### Among films with (11-20) faces, a crystal with the wanted ionisation energy

The question for this entry: which of 11 films with (11-20) faces has an ionisation energy of 5.055 eV, within 0.030 eV? We calculate the ionisation energy with PBEsol in VASP, one candidate at a time. The following table collects the band gap of the candidates from earlier calculations.

| candidate | crystal structure | film | band gap (eV) |
|---|---|---|---|
| LiNbO3(11-20) | R3c | 10.3 Å | 3.11 |
| AlAgTe2(11-20) | P3m1 | 4.4 Å | 2.26 |
| Al3In2AsP4(11-20) | R3m | 8.0 Å | 1.30 |
| Zn2TeS(11-20) | P3m1 | 6.1 Å | 2.10 |
| Cd2HgSeS2(11-20) | P3m1 | 4.2 Å | 1.70 |
| ZnCdTeSe(11-20) | R3m | 8.6 Å | 1.48 |
| Hg2TeS(11-20) | R3m | 4.4 Å | 1.28 |
| NaYS2(11-20) | R-3m | 3.9 Å | 3.10 |
| MgZn3CdSe5(11-20) | R3m | 6.1 Å | 2.06 |
| Al3Ga2SbAs4(11-20) | R3m | 8.1 Å | 0.84 |
| Sc2SeSO(11-20) | P6_3mc | 3.6 Å | 1.94 |

Earlier results for films with (11-20) faces show that those with a larger band gap mostly have a higher ionisation energy. We use this to guide the choice among the candidates.

Our first calculation is for Sc2SeSO(11-20): 5.936 eV. The result is above the target. We move to a smaller band gap and pick Hg2TeS(11-20) (1.28 eV), which gives 5.272 eV. From the two latest results, a straight line gives a band gap of roughly 1.06 eV. Among those left, Al3Ga2SbAs4(11-20) is nearest with 0.84 eV, and its result is 5.073 eV. That meets the target of 5.055 eV within the tolerance, and the search stops here.